Finding the strain along [001] under uniaxial stress at which Hf3NbO8 (I-42m) reaches a set volume per atom

Calculations with PBEsol in SIESTA determine at which strain along [001] under uniaxial stress the volume per atom of Hf3NbO8 (I-42m) reaches 10.691 Å³, to within 0.006 Å³. No setting other than -1.5, -1, -0.5 and 0 % can be run.

At 0 %, the first run yields 10.810 Å³. It is known that stretching a crystal usually gives it more volume. The value so far is too high, so the search continues with -0.5 %, which yields 10.770 Å³. A straight line through the two latest results meets the target near -1.49 %, so the next run uses -1.5 % and gives 10.688 Å³. That result meets the target of 10.691 Å³ within the tolerance. The search stops after three runs.